Finding the strain along [001] under uniaxial stress at which CoCuAu2Sn4 (P2/m) reaches a target volume per atom

For CoCuAu2Sn4 (P2/m), I determine with SevenNet-l3i5 calculations in SevenNet the strain along [001] under uniaxial stress at which the volume per atom comes to 20.713 Å³ within 0.005 Å³. For this question I was limited to -0.75, 0, +0.75 and +1.5 %.

The initial run at 0 % gives a value of 20.675 Å³.
At this point my result was too low. It is known that stretching a crystal usually gives it more volume, so the next setting I chose was +0.75 %, and it yielded 20.710 Å³.
The result agrees with 20.713 Å³ within the tolerance, which concluded the search. In total I made two runs.